## Screening crystals of three elements by volume per atom

Among 13 crystals of three elements, we look for one with a volume per atom of 23.4 Å³, to within 0.8 Å³. Each candidate is calculated in turn, with PBE in VASP. Here are the candidates with their known mean atomic mass:

```
candidate,mean atomic mass (u)
MgCd2Te3 (I-4m2),105
In3PN2 (P-3m1),67
NaBeH2 (Immm),9
SiGe5C6 (P3m1),39
AlIn3N2 (P-3m1),67
Al3Si2N3 (P1),22
Cd3SO2 (Pm),67
AlSbSe4 (F-43m),77
Zn2CdTe3 (P3m1),104
Zn2GeN3 (P6/mmm),41
Ga2PN (Cmmm),46
Al6FeCo5 (P4/mmm),43
AlIn3N2 (P-6m2),67
```

For crystals of three elements, earlier results suggest a simple rule: a higher mean atomic mass mostly means a larger volume per atom. We follow it here.

Starting with MgCd2Te3, we get 35.6 Å³. Too high, so we move to a lower mean atomic mass and try In3PN2 (67 u), which gives 15.8 Å³. A linear estimate from the last two results points to a mean atomic mass of roughly 82 u. The closest remaining candidate is AlSbSe4, at 77 u, which gives 23.1 Å³. This is the crystal we were looking for, found after three runs.